Which of these 13 crystals of space group P6_3mc has a band gap of 4.0 eV, within 0.2 eV? We calculate the band gap for one candidate at a time, using PBEsol in GPAW 26.7.0. The crystal structures themselves come from an earlier relaxation with PBE, a separate method.

The mean atomic mass is already known for every candidate. Here it is:

```
candidate	mean atomic mass (u)
ZnPbTe2	132
ZrSiO4	31
HfSiO4	45
SnC	65
Ge3Pb	106
TiSiO4	23
Ge3Sn	84
SiGeO4	27
HgS	116
WSiC2	59
HfC	95
TaSiC2	58
CdZnS2	60
```

Earlier results tell us something useful about crystals of space group P6_3mc: when the mean atomic mass is higher, the band gap is mostly smaller. This guides which candidate we pick.

Our first candidate, ZnPbTe2, gives 0.5 eV.

The value is below the target. We move to a lower mean atomic mass and pick SnC, with 65 u, which gives 0.7 eV.

That is too low, so next we try a crystal with a lower mean atomic mass: SiGeO4, whose mean atomic mass is 27 u. It gives 4.1 eV.

So this is the crystal we were looking for, and the search stops here after three runs.